### Strain along [0001] under uniaxial stress as a means of setting the effective hole mass of Y2SeO2 (P-3m1)

The aim here is to find the strain along [0001] under uniaxial stress for which Y2SeO2 (P-3m1) has an effective hole mass of 0.688 mₑ, within 0.004 mₑ, using PBEsol calculations in Elk 10.4.9. The geometries were taken from a preceding relaxation with PBE. Runs are limited to -2, -1, 0, +1 and +2 %, and no intermediate settings are available.

A first calculation is made at 0 % and gives 0.642 mₑ. This is too low, and a single run does not show which way to go, so a second run is made at -2 %. It gives 0.690 mₑ. With this, the target of 0.688 mₑ is met within the tolerance, and the search stops here. An interpolation between the runs places the exact value of 0.688 mₑ at about -1.92 %.